**The shear modulus of crystals that contain silver and how to select by it**

We want to find, among 14 crystals that contain silver, a crystal with a shear modulus of 34.7 GPa, allowing 1.0 GPa either way. The shear modulus is calculated one candidate after another with PBEsol in SIESTA.

The formation energy of every candidate is already known from earlier calculations, and the values are collected in the following table.

```
candidate    structure  formation energy (eV/atom)
AlCuAg            P3m1                       -0.03
SrAg2Se2         P-3m1                       -0.92
Ag2I3             R-3c                       -0.38
LiAg2            P-3m1                       -0.11
AgAu2Sn         P4/mmm                       -0.08
Hf2CdAg           P4mm                       -0.14
LiCuAg            Imma                        0.01
SrAg2S2          P-3m1                       -1.00
AlCuAg            Imm2                       -0.13
LiGa2AgSe4         I-4                       -0.65
RbAg3IBrCl2     P4/mmm                       -0.71
ScAgS2            P3m1                       -1.37
ZnAg3             R-3m                       -0.02
AgInTe2           R-3m                       -0.14
```

Among crystals that contain silver, earlier results show that a higher formation energy mostly goes with a higher shear modulus. This trend helps us decide which candidate to try next.

We start with Ag2I3, for which the calculation gives 4.2 GPa.

The value lies below the target, so the next candidate should have a higher formation energy. We take LiCuAg, with 0.01 eV/atom, and obtain 36.2 GPa.

A linear estimate from the last two points places the target at a formation energy of roughly -0.01 eV/atom. We therefore take ZnAg3 (-0.02 eV/atom), the nearest of those left, and obtain 34.6 GPa.

This crystal is therefore the one we were looking for.